The task was to find a crystal with a band gap of 2.3 eV, within 0.1 eV, among 10 films that contain aluminium. Calculations used r2SCAN in VASP 6.6.1, one crystal after another. The table shows the mean nearest-neighbour distance of the candidates, as found in earlier calculations.

\begin{tabular}{lrrr}
\hline
candidate & crystal structure & film & mean nearest-neighbour distance (Å) \\
\hline
AlCuAg(100) & I4mm & 4.7 Å & 2.56 \\
Al4Cu(110) & I4/mmm & 6.0 Å & 2.65 \\
AlAs(110) & zinc blende & 4.1 Å & 2.38 \\
ThAl2(11-20) & P6/mmm & 4.4 Å & 2.79 \\
AlP(11-20) & wurtzite & 9.7 Å & 2.33 \\
Al4PN3(11-20) & P3m1 & 6.5 Å & 1.88 \\
AlGa2InP4(010) & Cm & 9.8 Å & 2.36 \\
Al2Cu(101) & I4/mcm & 3.8 Å & 2.45 \\
Al2O3(11-20) & R3m & 10.6 Å & 1.80 \\
Al3AsPN(010) & Imm2 & 3.7 Å & 2.08 \\
\hline
\end{tabular}

Among films that contain aluminium, a larger mean nearest-neighbour distance had mostly gone with a smaller band gap in earlier results. We used this to choose.

The search began with ThAl2(11-20), which gave 0.0 eV.

Below the target. A crystal with a smaller mean nearest-neighbour distance was needed. We took AlP(11-20) (2.33 Å), which gave 2.3 eV.

That result lay within the tolerance. This was the crystal looked for, found after two runs.